Search over biaxial strain in the (001) plane for a target volume per atom of Cu (fcc)

The target was a volume per atom of 11.39 Å³, within 0.01 Å³, for Cu (fcc), to be reached by choosing the biaxial strain in the (001) plane. The calculations were done with PBEsol in GPAW 26.7.0. The calculations could be set up only at the following settings: -1, 0, +1 and +2 %.

The starting point was 0 %, where the value came out as 11.45 Å³.

The last value was too high. The next setting, -1 %, was taken from the side indicated by the fact that stretching a crystal usually gives it more volume, and the run gave 11.38 Å³.

That value was close enough to 11.39 Å³, and the search stopped there, having taken two runs.